We want to find, among 11 crystals of the CsCl type, one with a density of 3.85 g/cm³, give or take 0.20 g/cm³. I calculate the density with PBE+D3(BJ) in the unnamed plane-wave code for one candidate after the other. For every candidate the mean atomic mass is already available, as shown in the following table.

```
candidate  mean atomic mass (u)
AlRu                         64
NaCl                         29
TiAl                         37
TlCl                        120
NaH                          12
AlIr                        110
AlCo                         43
TlBr                        142
CsCl                         84
CsI                         130
CsBr                        106
```

Among crystals of the CsCl type, a higher mean atomic mass has mostly gone with a higher density in earlier results. That helped decide which candidate to try.

Starting with NaH, the result was 1.66 g/cm³. The value is too low, so the next choice was TiAl, whose mean atomic mass is higher at 37 u. It came out at 4.01 g/cm³. Since that is close enough to 3.85 g/cm³, this crystal is the one the search was meant to find, and the search ends after two runs.